Search over biaxial strain in the (001) plane for a chosen density of SrF2 (fluorite)

For SrF2 (fluorite), the biaxial strain in the (001) plane is varied until the density reaches 4.199 g/cm³ within 0.004 g/cm³. Each run is a PBE+D3(BJ) calculation in GPAW. At present, the runs are limited to 0, +0.5, +1 and +1.5 %.

At 0 %, the starting run gives 4.227 g/cm³. So far the result is too high, and stretching a crystal usually lowers its density. This points to +1 % as the next setting. It gives 4.173 g/cm³. A linear estimate from the previous two runs gives about +0.52 %. Next comes +0.5 %, the nearest available setting, with 4.200 g/cm³. That result is close enough to 4.199 g/cm³, and the search stops after three runs.